Goal: a mean nearest-neighbour distance of 3.0199 Å for La2I3Cl3 (Amm2), within 0.0006 Å, by adjusting the strain along [100] under uniaxial stress. All runs use PBE+D3(BJ) in the unnamed plane-wave code. In this workflow I am limited to the settings -1.5, -0.75, 0, +0.75 and +1.5 %.

The first run, at -1.5 %, gives 3.0309 Å.

Because the first run, at the end of the range, gave a value that was too high, I could only move in one direction. I chose -0.75 % and obtained 3.0282 Å.

A linear estimate from the last two runs puts the target near +1.56 %, so I run at +1.5 %, the closest setting available. It gives 3.0196 Å.

This result is close enough to the target of 3.0199 Å, and I end the search after three runs.